Using SevenNet 0.13.0 at the SevenNet-l3i5 level, I search 10 crystals that contain aluminium for a density of 6.14 g/cm³, with a tolerance of 0.20 g/cm³, calculating one candidate at a time. The mean atomic mass is already known for every candidate and is listed below.

| candidate | structure | mean atomic mass (u) |
|---|---|---|
| Al2Ga5InP8 | I-4 | 48 |
| Lu2AlGaO6 | R3 | 54 |
| TiAlGa2O6 | R3 | 31 |
| VAlCd4O8 | P2/m | 47 |
| Ta2Al3Ni | P6_3/mmc | 84 |
| LaLuAl2O6 | P-3m1 | 46 |
| EuAl2In2 | Imm2 | 87 |
| La2AlRuO6 | P4/mmm | 50 |
| TaAlPb2O6 | P4/mmm | 72 |
| NbAlPb2O6 | Fm-3m | 63 |

For crystals that contain aluminium, earlier results indicate that the density is mostly higher where the mean atomic mass is higher. This guides my choice. For the first candidate, TaAlPb2O6, the calculation gives 9.48 g/cm³. With the result above the target, I move to LaLuAl2O6, whose mean atomic mass of 46 u is lower. The calculation gives 6.16 g/cm³. The calculation for LaLuAl2O6 gives 6.16 g/cm³ and thus meets the target. In total, I needed two runs.